# Finding the share of P replaced by As at which AlP (zinc blende) attains a target lattice parameter a

At what share of P replaced by As does the lattice parameter a of AlP (zinc blende) come to 5.617 Å, within 0.010 Å? Calculations with PET-OMat-S+D3(BJ) in UPET provide the answer. I could run the calculations only at the following settings: 0, 25, 50, 75 and 100 %.

At 25 %, the first calculation yielded 5.504 Å. Too low a value and no indication of direction led to a second run, at 75 %, which yielded 5.613 Å. Since this value lies within the tolerance, no further runs were needed, and the search took two runs in total.